A search is made among 11 crystals of four elements for an elastic constant C12 of 18 GPa, within 1 GPa. One candidate at a time is calculated, with PBE in VASP.

Known mean nearest-neighbour distance of the candidates, from previous calculations:

| candidate | mean nearest-neighbour distance (Å) |
|---|---|
| AlGaSbP (R3m) | 2.47 |
| BaSc2B2O7 (R32) | 1.63 |
| Mg2CdBiCl3 (P4/mmm) | 2.81 |
| NaSrIn3P4 (P-43m) | 2.68 |
| Mg3Zn2CdTe6 (P3m1) | 2.75 |
| Zn4Te2SeS (P3m1) | 2.49 |
| Mg3Zn2CdS6 (P3m1) | 2.42 |
| MgZnSn2O6 (R3) | 2.06 |
| Ga3B2SbAs4 (R3m) | 2.29 |
| ZnAg2SiSe4 (I-4) | 2.43 |
| NaLiSc2Se4 (P4/mmm) | 2.69 |

Earlier results for crystals of four elements show that those with a larger mean nearest-neighbour distance mostly have a lower elastic constant C12. This was used to guide the choice.

The search starts with NaSrIn3P4, for which an elastic constant C12 of 33 GPa is obtained. Since the last value exceeds the target, a candidate with a larger mean nearest-neighbour distance is chosen. Mg2CdBiCl3 (2.81 Å) gives 18 GPa. This crystal meets the target. The search was completed in two runs.